The question addressed here is which biaxial strain in the (001) plane yields a density of 6.84 g/cm³ for Ag2GePbTe4 (Ama2), within 0.01 g/cm³. It is answered by TPSS calculations in VASP. Runs are possible at -2.4, -1.6, -0.8 and 0 % only, and no other settings were considered.

The initial run is performed at 0 % and gives 6.68 g/cm³. The last value was found to be too low. This points to the side of −1.6 %, because stretching a crystal usually lowers its density, and a value of 6.79 g/cm³ was obtained with that setting.

The straight line through the two latest values crosses the target at roughly −2.33 %. Accordingly, −2.4 % is chosen as the nearest available setting, and 6.84 g/cm³ is obtained. The result therefore agrees with the target of 6.84 g/cm³ within the tolerance, so no further runs were made. In total, three runs were required.